A transverse speed of sound of 1.83 km/s, within 0.02 km/s, is the target for a search among 11 crystals that contain cadmium. Each candidate is calculated in turn with LDA in VASP 6.6.1.

The mean nearest-neighbour distance of each candidate is known from earlier calculations and is listed below.

<table>
<tr><th>candidate</th><th>mean nearest-neighbour distance (Å)</th></tr>
<tr><td>Cd4TeSe3 (P-43m)</td><td>2.6381</td></tr>
<tr><td>CdHgTeSe (P3m1)</td><td>2.6612</td></tr>
<tr><td>Ca3Tl2Cd (P-3m1)</td><td>3.2136</td></tr>
<tr><td>Mg2CdHg2S5 (I-4m2)</td><td>2.4665</td></tr>
<tr><td>HgCdSe2 (P-4m2)</td><td>2.6165</td></tr>
<tr><td>ZnCd3Te4 (P-43m)</td><td>2.6791</td></tr>
<tr><td>Mg2CdHg2Te5 (I-4m2)</td><td>2.7737</td></tr>
<tr><td>Cd2SeS (R3m)</td><td>2.5270</td></tr>
<tr><td>Mg2CdHg2Se5 (I-4m2)</td><td>2.5826</td></tr>
<tr><td>CaCdSi2O6 (C2/c)</td><td>1.7384</td></tr>
<tr><td>ZnCdO2 (P3m1)</td><td>1.9937</td></tr>
</table>

The choice is guided by earlier results for crystals that contain cadmium, in which a larger mean nearest-neighbour distance mostly came with a lower transverse speed of sound. The transverse speed of sound of Cd4TeSe3, taken first, comes out as 1.62 km/s. As the last value lies below the target, Mg2CdHg2S5, with a smaller mean nearest-neighbour distance of 2.4665 Å, follows. It yields 1.84 km/s. This crystal is therefore the one sought, and the search ends after two runs.